## Finding the biaxial strain in the (001) plane that gives Zr3Ta3Ga4 (Amm2) the wanted volume per atom

Here's the question: at which biaxial strain in the (001) plane does the volume per atom of Zr3Ta3Ga4 (Amm2) reach 17.86 Å³, to within 0.04 Å³? We answer it with PBE calculations in VASP 6.6.1. Our options for the calculation are -1.6, -0.8, 0, +0.8 and +1.6 %. Any answer has to be one of these.

We start at 0 % and get 18.24 Å³.

With the value too high, and given that stretching a crystal usually gives it more volume, the next setting to try is −0.8 %. It gives 18.05 Å³.

Drawing a straight line through these two points, the target falls at roughly −1.60 %. We go to −1.6 %, the closest setting we can use, and get 17.86 Å³.

Here the result is inside the tolerance, and the search is done after three runs.

Now lining up the runs in the order they were made gives the following table.

| strain (%) | volume per atom (Å³) |
|---|---|
| 0 | 18.24 |
| −0.8 | 18.05 |
| −1.6 | 17.86 |